### Screening densities of crystals that contain oxygen

Goal: find, among 12 crystals that contain oxygen, a crystal whose density is 4.5 g/cm³ within 0.2 g/cm³. Calculations use PBE in VASP, one candidate at a time. Below, each candidate with its mean atomic mass, which is known beforehand.

| candidate | structure | mean atomic mass (u) |
|---|---|---|
| AlCuSn2O6 | R3 | 42.4 |
| ZrTi3O8 | P2 | 30.2 |
| Ba2NbInO6 | P4/mmm | 57.8 |
| Ti2SnPb3O9 | Pm | 65.3 |
| SnPb3O | Pm-3m | 151.3 |
| CaTiO3 | R3m | 27.2 |
| VInS2O2 | Cmmm | 43.6 |
| RbNa2BO3 | Pmmn | 27.2 |
| La4As2O3 | P-6m2 | 83.7 |
| ZrHfGe2O6 | P4/mmm | 51.1 |
| LiCuOs2O6 | R32 | 54.7 |
| ZrHgB2O6 | R-3 | 40.9 |

Within crystals that contain oxygen, earlier results mostly pair a higher mean atomic mass with a higher density. The selection follows this.

Starting with AlCuSn2O6, the result is 6.2 g/cm³. With the value too high, CaTiO3 comes next for its lower mean atomic mass of 27.2 u, and it gives 3.8 g/cm³. The linear estimate from the last two results is a mean atomic mass of about 31.6 u. Of the crystals left, ZrTi3O8, at 30.2 u, is nearest, and it gives 4.5 g/cm³. This is the crystal we were looking for, so the search stops here.